## Pressure as a control on the volume per atom of Al2AgSn2Sb (P-6m2)

The target is a volume per atom of 22.02 Å³ for Al2AgSn2Sb (P-6m2), within 0.10 Å³. We calculate with PBE in VASP to locate the pressure that gives it. Runs are available at 0, 1.5, 3 and 6 GPa and at no other setting.

The first run, at 0 GPa, gives 23.06 Å³. The value so far is too high. Since pressure lowers the volume per atom, the search moves to 1.5 GPa, which gives 22.48 Å³.

A straight line through the last two runs reaches the target at about 2.7 GPa. The nearest available setting, 3 GPa, gives 21.97 Å³. At 3 GPa, we obtain 21.97 Å³, within the tolerance of the target, after three runs.